We seek, among 8 crystals of space group P-4, a crystal whose band gap is 0.9 eV to within 0.1 eV. Each candidate is calculated in turn using PBEsol in VASP 6.6.1.

From earlier calculations, the candidates have the following volume per atom:

| candidate | volume per atom (Å³) |
|---|---|
| MgGeSbAs | 27.59 |
| TaNb2VO10 | 13.61 |
| CdPbAsP | 27.98 |
| Sc3In5N8 | 15.01 |
| Ti3SnSe8 | 27.51 |
| La2Y2Sc3AlO12 | 12.01 |
| SrCa3Ti2Pb2O12 | 12.64 |
| Mg5Cd3S8 | 23.32 |

In earlier results for crystals of space group P-4, crystals with a larger volume per atom mostly have a smaller band gap. This rule, which applies to crystals of space group P-4, directs the search. For CdPbAsP, the first candidate, the calculation gives 0.0 eV. The result falls short of the target. We therefore choose Mg5Cd3S8, whose volume per atom is smaller (23.32 Å³), and obtain 2.4 eV. Linear estimate from the last two points: a volume per atom of about 26.23 Å³. The closest remaining candidate is Ti3SnSe8, at 27.51 Å³, which gives 0.9 eV. This is the required crystal. The search took three runs.